The aim here is to find the pressure at which the lattice parameter a of Zr2TiPb3O9 (Amm2) reaches 4.0296 Å, within 0.0030 Å. This is done with calculations using PET-MAD-S 1.6 in UPET. Only a fixed set of settings is available for the runs, namely 0, 2, 4 and 6 GPa.

Starting at 0 GPa, the calculated value is 4.0647 Å. At this stage the value is too high. Since pressure usually shortens the lattice parameters, the search moved to 4 GPa, and the calculation there gave 4.0352 Å. The result is closer but still short of the target, so the next run is at 6 GPa, further in the same direction. It gives 4.0209 Å. Between 4 GPa and 6 GPa there are no further settings to try, and the target of 4.0296 Å lies between their results without either being within the tolerance. The closest result is 4.0352 Å, obtained with 4 GPa. A straight line between the two points crosses the target at about 4.8 GPa.